**Matching a wanted volume per atom in Na2OsO4 (P-62m) by changing the biaxial strain in the (0001) plane**

At what biaxial strain in the (0001) plane does Na2OsO4 (P-62m) reach a volume per atom of 11.91 Å³, to within 0.04 Å³? I run PBE calculations in VASP 6.6.1 to answer that. I can run the calculations at -3.6, -2.4, -1.2 and 0 % and at no other settings.

The first result, at 0 %, is 12.40 Å³.

The value so far is too high. Since stretching a crystal usually gives it more volume, I move to -2.4 %, which gives 11.91 Å³. That result is close enough to 11.91 Å³, and the search ends after two runs.